This report tracks a search for the biaxial strain in the (0001) plane that brings the in-plane stress of MgI2 (CdI2 type) to 0.98 GPa within 0.10 GPa, using r2SCAN+rVV10 in VASP. The available settings are limited to -1.6, -0.8, +0.8 and +1.6 %.

The first run, at −1.6 %, gives −1.07 GPa.

It is known that more stretching needs more tensile stress. With the value too low, the next setting is +0.8 %, and it gives 0.48 GPa.

A straight line through the last two results meets the target at about +1.57 %, so we run at the nearest available setting, +1.6 %, and get 0.93 GPa.

That lies within tolerance of the target of 0.98 GPa. The search ends after three runs.

The table lists every run above in the order it was made.

<table>
<tr><th>strain (%)</th><th>in-plane stress (GPa)</th></tr>
<tr><td>−1.6</td><td>−1.07</td></tr>
<tr><td>0.8</td><td>0.48</td></tr>
<tr><td>1.6</td><td>0.93</td></tr>
</table>